Suppose we want a crystal with an electron affinity of 4.125 eV, give or take 0.020 eV, among 8 films that contain tellurium. We calculate the electron affinity of the candidates one by one with WC, using PySCF. Before these calculations, the structures had been relaxed with another method, PBE. The following table gives, for each candidate, the band gap found in earlier calculations.

| candidate | crystal structure | film | band gap (eV) |
|---|---|---|---|
| Hg2TeSe(11-20) | P3m1 | 6.9 Å | 1.14 |
| PbTe(110) | rock salt | 11.6 Å | 0.28 |
| Pb3TeSe2(010) | C2/m | 20.2 Å | 0.33 |
| Cd2TeSe(11-20) | P3m1 | 9.1 Å | 1.45 |
| Ge4SnTe4S(010) | Cm | 8.4 Å | 0.81 |
| Ge2TeS(010) | Cm | 4.0 Å | 1.05 |
| GeSnTeS(010) | Cm | 6.3 Å | 0.51 |
| Zn3TeSe2(110) | – | 12 Å, Te at the surface | 1.29 |

For films that contain tellurium, earlier results show that the band gap and the electron affinity mostly move in opposite directions, so that a larger band gap goes with a smaller electron affinity. We used this trend to pick the next candidate.

1. Our first choice is Ge4SnTe4S(010), with a calculated electron affinity of 4.009 eV.
2. This is too low, so we next take a crystal with a smaller band gap: GeSnTeS(010), whose band gap is 0.51 eV. It gives 4.125 eV.

That matches the target of 4.125 eV, and so this crystal is the one sought. The search took two runs in total.